## Bulk modulus of crystals that contain silver: selection of a candidate

The bulk modulus of 11 crystals that contain silver is calculated one candidate after another with PBEsol in CP2K 2026.2, until one is within 4.0 GPa of 98.1 GPa. Values of the mean nearest-neighbour distance from earlier calculations are available for the candidates and are summarised below.

| candidate | structure | mean nearest-neighbour distance (Å) |
|---|---|---|
| Ni2AgSn | Heusler | 2.66 |
| SrAg2S2 | I4_1/amd | 2.50 |
| CrAgS2 | P-3m1 | 2.48 |
| YAg2 | P6/mmm | 2.88 |
| AlAg | P4/mmm | 2.81 |
| LiTa2AgO6 | R3 | 1.99 |
| ZrCu2Ag | Heusler | 2.71 |
| K4Ag2BiAs | Amm2 | 3.04 |
| AlAgTe2 | P3m1 | 2.75 |
| K2InAgBr6 | Fm-3m | 2.93 |
| YAgS2 | R-3m | 2.73 |

The choice was guided by earlier results for crystals that contain silver, in which a larger mean nearest-neighbour distance mostly comes with a lower bulk modulus.

Starting with K2InAgBr6, the calculated bulk modulus is 28.5 GPa. The value is below the target, and SrAg2S2, with a smaller mean nearest-neighbour distance of 2.50 Å, is tried next. It gives 43.1 GPa. Since the value is too low, the next candidate should have a smaller mean nearest-neighbour distance. LiTa2AgO6 (1.99 Å) is chosen and gives 139.9 GPa. The result is too high, so a crystal with a larger mean nearest-neighbour distance is chosen next: CrAgS2, with 2.48 Å. It gives 97.2 GPa. The result matches the target of 98.1 GPa, so this is the crystal sought. The search took four runs.